A value of the shear strain between [110] and [001] is looked for at which the mean nearest-neighbour distance of FeCo7 (P4/mmm) lies within 0.0010 Å of 2.4632 Å. The calculations are done in VASP with PBE. For this question, the settings at which runs can be carried out are 0, +1.12, +2.25 and +3.38 %, and no others.

The first run is made at 0 %, and a value of 2.4722 Å is obtained. The first run was made at an end of the range, and the value obtained was too high. Only the settings on one side therefore remain, so +2.25 % is tried next. It gives 2.4539 Å. A straight line through the last two runs reaches the target at about +1.1 %. The nearest setting available is +1.12 %, where 2.4631 Å is obtained. The target is therefore met within the tolerance, and the search ends here after three runs.